The task is to find which of 12 crystals that contain tin has a Debye temperature of 482.54 K, within 20.00 K. The Debye temperature is calculated with MACE-MPA-0 in MACE, one candidate at a time.

The following table gives, for each candidate, the mean nearest-neighbour distance obtained in earlier calculations.

| candidate | structure | mean nearest-neighbour distance (Å) |
|---|---|---|
| Ac2ZnSn | Heusler | 3.484 |
| LiSn2SbO6 | R3 | 2.092 |
| Hf5SnN8 | R-3m | 2.109 |
| Si11Sn | Cm | 2.385 |
| BaHf2SnO6 | P4/mmm | 2.253 |
| Si7Ge7SnC | R3m | 2.283 |
| Ge3Sn2Pb3 | P3m1 | 2.731 |
| Si3GeSnC3 | Pmm2 | 1.984 |
| Ge2SnN4 | I-42d | 1.898 |
| Ag3Au3Sn2 | P-6m2 | 2.985 |
| SrAl2SnO6 | R3 | 1.973 |
| Cu2HgSnSe2S2 | Fmm2 | 2.413 |

Within crystals that contain tin, earlier results show a larger mean nearest-neighbour distance mostly paired with a lower Debye temperature, and this is what guides the choice here.

1. First we calculate Ac2ZnSn, which gives 127.55 K.
2. The value falls short, so we pick Cu2HgSnSe2S2, whose mean nearest-neighbour distance is smaller at 2.413 Å. It yields 203.97 K.
3. This is too low, so the next candidate should have a smaller mean nearest-neighbour distance: Ge2SnN4, with a mean nearest-neighbour distance of 1.898 Å. It gives 475.91 K.

This crystal is therefore the one we were looking for.